Here 9 crystals of space group C2/c are searched for a formation energy of −1.030 eV/atom, within 0.050 eV/atom, with one candidate at a time calculated by MACE-MPA-0 in MACE.

The table below summarises the mean nearest-neighbour distance of the candidates, known from earlier calculations.

| candidate | mean nearest-neighbour distance (Å) |
|---|---|
| Ta3NbC4 | 2.2313 |
| K2SiO3 | 1.9872 |
| K2CO3 | 1.7969 |
| CsBiO2 | 2.3391 |
| MgH2SeO5 | 1.4877 |
| Cr2Cl5 | 2.3762 |
| K2GeO3 | 2.0641 |
| ScGaO3 | 1.8816 |
| CdSi2SnO6 | 1.7704 |

Earlier results for crystals of space group C2/c show that those with a larger mean nearest-neighbour distance mostly have a higher formation energy, which guides the choice among these candidates. Calculated first, CdSi2SnO6 gives −2.271 eV/atom. The value falls short, so the choice falls on a larger mean nearest-neighbour distance: CsBiO2 (2.3391 Å) yields −1.482 eV/atom. With the result below the target, Cr2Cl5 is chosen for its larger mean nearest-neighbour distance of 2.3762 Å. It gives −1.032 eV/atom. Since this is within the tolerance of the target value, this crystal is the one that was looked for, found after three runs.